At which pressure does the volume per atom of CoSbS3 (P4mm) reach 18.706 Å³, within 0.080 Å³? We answer this with calculations using PBEsol in SIESTA. Runs can be done at 0, 2.5, 5 and 7.5 GPa, and at no other setting.

We start at 5 GPa. The result is 17.471 Å³.

The next run uses 0 GPa and gives 18.650 Å³. This choice follows from two facts: the value so far is too low, and pressure lowers the volume per atom. The value is close enough to the target of 18.706 Å³, so no further run is needed.